The task is to pick, from 8 crystals of space group C2 that contain nitrogen, one with an effective electron mass of 0.40 mₑ, allowing 0.03 mₑ either way. The effective electron mass of each candidate is calculated with LDA in CP2K, one at a time. Keep in mind that a different method, PBEsol, was used to relax the crystal structures before these calculations were done. For each candidate, the band gap is known from previous calculations. These values are collected here.

```
candidate,band gap (eV)
Sc2Al2GaInN6,1.9
YSc2B3N6,2.0
Ga3In2N5,0.7
YSc2Al3N6,0.7
Sc2GaInB2N6,1.6
Y2Sc2GaInN6,1.1
YSc2Ga3N6,1.3
YSc2In3N6,1.6
```

Earlier results for crystals of space group C2 that contain nitrogen show that those with a larger band gap mostly have a larger effective electron mass. We used this to guide our choice of candidates.

The first candidate is YSc2Ga3N6, and its effective electron mass comes out as 0.46 mₑ.

We need to bring the value down, so the next crystal should have a smaller band gap. We pick Y2Sc2GaInN6 (1.1 eV) and get 0.41 mₑ.

This crystal fulfils the target of 0.40 mₑ. It is the one we were looking for, found after two runs.